Which of 13 crystals that contain cobalt has a shear modulus of 34 GPa, within 3 GPa? The shear modulus is calculated with LDA in CP2K, one candidate at a time. For each candidate, the formation energy is already available from earlier work. The table lists them.

```json
[
  {"candidate": "CoSi", "structure": "P2_13", "formation energy (eV/atom)": -0.65},
  {"candidate": "MnCoS", "structure": "half-Heusler", "formation energy (eV/atom)": -0.20},
  {"candidate": "ZrCoAs", "structure": "half-Heusler", "formation energy (eV/atom)": -0.97},
  {"candidate": "ZrTiCo2As2", "structure": "P-4m2", "formation energy (eV/atom)": -0.93},
  {"candidate": "Al2Co", "structure": "antifluorite", "formation energy (eV/atom)": -0.30},
  {"candidate": "ZrTiCo2Bi2", "structure": "P-4m2", "formation energy (eV/atom)": -0.39},
  {"candidate": "ZrTiCo2Sb2", "structure": "P-4m2", "formation energy (eV/atom)": -0.73},
  {"candidate": "CoSi2", "structure": "fluorite", "formation energy (eV/atom)": -0.51},
  {"candidate": "ZrTiCo2P2", "structure": "P-4m2", "formation energy (eV/atom)": -1.09},
  {"candidate": "TiCoAs", "structure": "half-Heusler", "formation energy (eV/atom)": -0.94},
  {"candidate": "CoBi", "structure": "NiAs type", "formation energy (eV/atom)": 0.28},
  {"candidate": "Al3CoCu", "structure": "P3m1", "formation energy (eV/atom)": -0.44},
  {"candidate": "TiCoBi", "structure": "half-Heusler", "formation energy (eV/atom)": -0.33}
]
```

To choose among the candidates, we use what earlier results show for crystals that contain cobalt: a higher formation energy mostly comes with a lower shear modulus.

1. The first candidate is ZrTiCo2As2, with a shear modulus of 97 GPa.
2. Too high, so a higher formation energy is wanted next. MnCoS, with -0.20 eV/atom, gives 21 GPa.
3. From the last two results, a straight line meets the target at a formation energy of roughly -0.32 eV/atom. Among those left, TiCoBi is nearest with -0.33 eV/atom, and its result is 59 GPa.
4. A linear estimate through the last two points gives a formation energy of about -0.24 eV/atom. The remaining crystal closest to that is Al2Co, at -0.30 eV/atom. It comes out at 55 GPa.

After four runs, the search ends without a match. The results so far, together with the rule that guided the search, place the wanted formation energy between -0.30 eV/atom and -0.20 eV/atom, but none of the untried candidates falls in that range. The closest result was that of MnCoS, at 21 GPa.